**Which of the films with (010) faces that contain nitrogen has the wanted work function**

Among 13 films with (010) faces that contain nitrogen, the question is which has a work function of 4.57 eV, within 0.07 eV. To answer it, candidates are calculated in turn with r2SCAN in VASP.

Previous calculations provide the mean nearest-neighbour distance of each candidate. They are listed in the table below.

<table>
<tr><th>candidate</th><th>crystal structure</th><th>film</th><th>mean nearest-neighbour distance (Å)</th></tr>
<tr><td>HfTi2CN2(010)</td><td>Immm</td><td>8.8 Å</td><td>2.11</td></tr>
<tr><td>ZrHfN2(010)</td><td>Pmmn</td><td>4.5 Å</td><td>2.19</td></tr>
<tr><td>Ta2NbCN2(010)</td><td>Amm2</td><td>13.7 Å</td><td>2.06</td></tr>
<tr><td>Ti3CN2(010)</td><td>Cmmm</td><td>6.4 Å</td><td>2.07</td></tr>
<tr><td>Nb3CN2(010)</td><td>Amm2</td><td>9.1 Å</td><td>2.05</td></tr>
<tr><td>Ti2CN(010)</td><td>Cmmm</td><td>10.6 Å</td><td>2.07</td></tr>
<tr><td>Zr2HfN3(010)</td><td>Immm</td><td>9.1 Å</td><td>2.20</td></tr>
<tr><td>HfTiN2(010)</td><td>Pmmn</td><td>4.4 Å</td><td>2.13</td></tr>
<tr><td>TiMo3N2(010)</td><td>Imm2</td><td>4.2 Å</td><td>2.08</td></tr>
<tr><td>Ta3CN2(010)</td><td>Amm2</td><td>13.5 Å</td><td>2.05</td></tr>
<tr><td>Hf4CN3(010)</td><td>C2/m</td><td>6.4 Å</td><td>2.14</td></tr>
<tr><td>Zr2Hf3N5(010)</td><td>Immm</td><td>4.5 Å</td><td>2.21</td></tr>
<tr><td>Nb2CrCN2(010)</td><td>Imm2</td><td>8.6 Å</td><td>2.08</td></tr>
</table>

Within films with (010) faces that contain nitrogen, the work function has mostly been smaller where the mean nearest-neighbour distance is larger, according to earlier results. This rule, limited to films with (010) faces that contain nitrogen, steers the choice of candidates.

1. For Ti3CN2(010), the first candidate, the calculated work function is 3.28 eV.
2. The result falls short, and the next choice is Ta3CN2(010), whose mean nearest-neighbour distance of 2.05 Å is smaller. It yields 4.60 eV.

This crystal is the one that was looked for, so the search ends here.